The task is to find the share of S replaced by Se at which CuInS2 (P-4m2) has an onset of strong absorption of 1.62 eV, within 0.02 eV, using r2SCAN in VASP 6.6.1. The choice is limited to 0, 12.5, 62.5 and 87.5 %, since runs are possible only there.

The first run, at 62.5 %, gives 1.66 eV. A second run is needed to find the direction, as the value is too high. At 0 % it gives 1.91 eV.

Since the last step went the wrong way, 87.5 %, on the other side, comes next and gives 1.56 eV. The target of 1.62 eV falls between the results for the adjacent settings 62.5 % and 87.5 %, and neither is within the tolerance. Interpolation gives about 72 %. Of the settings available, 62.5 % is closest, with 1.66 eV.